The question was which of these 8 crystals that contain aluminium has a band gap of 2.24 eV, give or take 0.07 eV. I ran the candidates one by one with HSE06 in VASP. I didn't relax the structures with the method used here. They had been relaxed with PBEsol beforehand.

For guidance I used the mean atomic mass, which is known for all of them:

```
candidate   structure  mean atomic mass (u)
ScAlCO         P6_3mc                  25.0
Al2S3            R-3c                  30.0
AlGaSbP            Cm                  62.4
AlSb             Pa-3                  74.4
ScAl3C3      P6_3/mmc                  23.1
AlInSbP          Pmm2                  73.6
AlIn3Sb2P2        R3m                  84.6
Al3InAs4        P-43m                  61.9
```

I chose by mean atomic mass. In earlier results for crystals that contain aluminium, crystals with a higher mean atomic mass mostly have a smaller band gap.

The first run was for AlIn3Sb2P2. It gave a band gap of 0.00 eV.

The value was too low, so the next candidate needed a lower mean atomic mass. Al2S3 has 30.0 u. Its result was 3.40 eV.

The result was above the target. So I went to a higher mean atomic mass and chose Al3InAs4 (61.9 u). That gave 2.23 eV.

That matches 2.24 eV within the tolerance. This is the one. It took three runs.